Target: an exciton binding energy of 1.97 eV within 0.07 eV, among 12 crystals of three elements. Each candidate was calculated individually with G0W0+BSE using VASP. Structural relaxation was carried out beforehand with r2SCAN. The table below lists the refractive index at 589 nm with excitons of each candidate as known from earlier calculations.

```
candidate  structure  refractive index at 589 nm, with excitons
Li2HfF6        P-31m                                       1.50
ScAl3N4         P3m1                                       2.26
TiGeO4         F-43m                                       1.65
Ca2SeS         P-4m2                                       2.12
MgCN2           R-3m                                       1.81
TiSi3O8         Cmmm                                       1.99
LiAlS2      P6_3/mmc                                       2.35
LiYS2          I-42d                                       2.11
Zr2CN4         P-3m1                                       2.71
Ta3NbO10          P1                                       2.47
SrHfO3        I4/mcm                                       1.98
Ge4PbO9           C2                                       2.05
```

Earlier results for crystals of three elements show that those with a higher refractive index at 589 nm with excitons mostly have a smaller exciton binding energy. This trend guided the choice of candidates.

The search starts with TiSi3O8, which gives 0.74 eV. To raise the result, a candidate with a lower refractive index at 589 nm with excitons was selected: Li2HfF6, with 1.50. It gives 3.28 eV. From a straight line through the previous two results, the target corresponds to a refractive index at 589 nm with excitons of about 1.75. MgCN2, at 1.81, is nearest among those left. Its result is 1.99 eV. With this result within the tolerance, the search is complete. It required three runs.